The aim is to find the biaxial strain in the (001) plane at which HfO2 (Pbca) has a volume per atom of 11.55 Å³, within 0.02 Å³. The runs use PBEsol in VASP. Calculations are available only at -1.6, -0.8, 0, +0.8 and +1.6 %.

The search starts at -1.6 %. This gives 11.07 Å³. The last result was too low. In general, stretching a crystal usually gives it more volume. This led to 0 % as the next setting, with a result of 11.31 Å³. By a linear estimate, the target lies at about +1.60 %. The run is made at +1.6 %, the nearest possible setting. It yields 11.54 Å³. This is close enough to the target. The search took three runs in all.

The table below lists all runs described above, in the order in which they were made.

```
strain (%)  volume per atom (Å³)
-1.6                       11.07
0                          11.31
1.6                        11.54
```